# Which value of the thickness of a film with (010) faces brings FeNiPd (Imm2) to the wanted density of states near the Fermi level

I wanted to find the thickness of a film with (010) faces at which FeNiPd (Imm2) has a density of states near the Fermi level of 1.200 states/eV per atom (tolerance 0.010 states/eV per atom), so I ran Quantum ESPRESSO with PBEsol at several settings. I can't choose the setting freely. The runs can be done at 3.5, 5.3, 7 and 8.8 Å and at no other values.

My first run, at 3.5 Å, gave 1.309 states/eV per atom. The value from my first run was too high, and that run had used the last setting available in that direction. That left one side only, so I tried 7 Å and got 1.145 states/eV per atom. The results at 3.5 Å and 7 Å enclose the target, and a run at 5.3 Å between them gave 1.203 states/eV per atom. This meets the target of 1.200 states/eV per atom within the tolerance, and I ended the search after three runs.